At which biaxial strain in the (0001) plane does the in-plane stress of Hf3WMo2C3N3 (P31m) reach 13.1 GPa, within 1.0 GPa? This is determined by calculations with PBEsol in VASP 6.6.1. No settings other than -2, -1, +1 and +2 % were considered in the calculations.

The value obtained in the first run, at +1 %, is 6.8 GPa. The next run used +2 %, which gave 13.0 GPa. This setting was chosen on the side indicated by physics, since more stretching needs more tensile stress and the preceding value was too low. The target 13.1 GPa is thereby reached within the tolerance, and no further runs were made.